We seek the biaxial strain in the (10-10) plane at which NbMoN2 (P-3m1) has a volume per atom of 10.791 Å³, within 0.030 Å³. The calculations use PBE in the unnamed plane-wave code. The available settings are -2.4, -1.2, 0, +1.2 and +2.4 %. No others can be used.

We start at 0 %. The result is 10.473 Å³. The value so far is too low. We know that stretching a crystal usually gives it more volume. The next setting is therefore +1.2 %. It gives 10.634 Å³.

A straight line through the last two runs reaches the target at about +2.4 %. The nearest available setting is +2.4 %. It gives 10.796 Å³. The target of 10.791 Å³ is met within the tolerance. The search stops here.

The next table gives each run from this solution in sequence.

```
strain (%)  volume per atom (Å³)
0                         10.473
1.2                       10.634
2.4                       10.796
```